## On finding a specified band gap among films that contain lithium

This section searches 11 films that contain lithium for a band gap of 0.939 eV within 0.100 eV, calculating one candidate at a time with PBE in VASP.

The following table lists the candidates together with their mean nearest-neighbour distance, taken from earlier calculations.

```
candidate          crystal structure                     film  mean nearest-neighbour distance (Å)
Li2ZnCdP2(11-20)                 R3m                    6.3 Å                                2.484
LiCuCl2(11-20)                  P3m1                    7.8 Å                                2.283
LiNO2(110)                      Imm2                   13.9 Å                                1.504
Ca2LiMg(110)                 Heusler                    5.6 Å                                3.263
LiZn(111)                      Fd-3m                   10.7 Å                                2.617
LiBiO3(11-20)                   R-3c                    8.2 Å                                1.975
LiZnN(110)                         –  10 Å, Li at the surface                                2.069
Li4BrCl3(11-20)                 R-3m                    9.3 Å                                2.469
Li3Be5Ag2As5(100)                  –   9 Å, Ag at the surface                                2.363
LiPb(110)                  CsCl type                    7.4 Å                                3.078
LiMg2Ag(110)                 Heusler                    9.4 Å                                2.841
```

Within films that contain lithium, those with a larger mean nearest-neighbour distance have in earlier results mostly shown a smaller band gap. The next candidate is chosen with this in mind.

1. Ca2LiMg(110) is calculated first and gives 0.000 eV.
2. The result falls short of the target. The next candidate is therefore LiMg2Ag(110), whose mean nearest-neighbour distance is smaller at 2.841 Å. Its result is 0.000 eV.
3. Too low a result calls for a smaller mean nearest-neighbour distance. The candidate Li2ZnCdP2(11-20), at 2.484 Å, gives 0.925 eV.

The result for Li2ZnCdP2(11-20), 0.925 eV, meets the target of 0.939 eV. The search ends after three runs.